**Which biaxial strain in the (0001) plane gives ZnCd2Te3 (P3m1) the mean nearest-neighbour distance we want?**

At which biaxial strain in the (0001) plane does the mean nearest-neighbour distance of ZnCd2Te3 (P3m1) reach 2.760 Å, within 0.002 Å? We answer this with PET-OMat-S calculations in UPET. Keep in mind that runs exist for -3.6, -2.4, -1.2 and 0 % only.

The calculation at −3.6 % comes out at 2.738 Å.
At this point the result is too low, and stretching a crystal usually moves its atoms apart. The search therefore continues with −2.4 %, which yields 2.749 Å.
A straight line through the last two runs reaches the target at about −1.2 %. The nearest available setting is −1.2 %, which gives 2.761 Å.
The run at −1.2 % gives 2.761 Å and so meets the target. We needed three runs to get here.